The task is to find the biaxial strain in the (0001) plane at which SiGe2Sn (R3m) has a volume per atom of 26.1 Å³, give or take 0.1 Å³. We use r2SCAN in VASP and try one setting after another. Only -3, -1.5, 0, +1.5 and +3 % are available as settings for the runs, and any answer must be chosen from among them.

At 0 %, the starting point of the search, the result is 24.9 Å³. Since the result so far is too low and since stretching a crystal usually gives it more volume, the sensible next step is +1.5 %. Running it gives 25.5 Å³. A linear estimate from the last two runs points to roughly +3.0 %. The nearest setting we can use is +3 %, which gives 26.1 Å³. That result is close enough to the target, 26.1 Å³, and the search ends after three runs.